A target maximum zone-centre phonon frequency without LO shift among crystals of space group Pmmm

Using r2SCAN in the unnamed code, I calculate the maximum zone-centre phonon frequency without LO shift of one candidate at a time until one of 11 crystals of space group Pmmm reaches 815 cm⁻¹, within 30 cm⁻¹.

Earlier calculations give the volume per atom of each candidate, listed in the table below.

```
candidate,volume per atom (Å³)
MnInNiRh,14.64
CoCuAgSn,14.76
GeSnO4,10.76
SiGe2PbO8,10.16
BaSrHfSnO6,13.99
MnAlNiRh,12.93
TiTaAl2,16.26
TiTaGe2,16.17
ZrHfSn2O8,12.43
Ti3VSi2Ge2,14.81
ZrHfTi2N4,10.80
```

Among crystals of space group Pmmm, a larger volume per atom mostly goes with a lower maximum zone-centre phonon frequency without LO shift, as earlier results show. This tells me which candidate to try.

First I calculate MnInNiRh, which gives 242 cm⁻¹.

Since the value is too low, I choose a crystal with a smaller volume per atom, namely SiGe2PbO8 at 10.16 Å³. Its result is 895 cm⁻¹.

Fitting a straight line through the two latest results, I estimate a volume per atom of about 10.71 Å³. No remaining crystal is closer than GeSnO4, with 10.76 Å³, which gives 864 cm⁻¹.

A linear estimate based on the last two results points to a volume per atom of about 11.71 Å³. With 12.43 Å³, ZrHfSn2O8 is the closest candidate left. It gives 794 cm⁻¹.

So this is the crystal the search was after, and I stop here.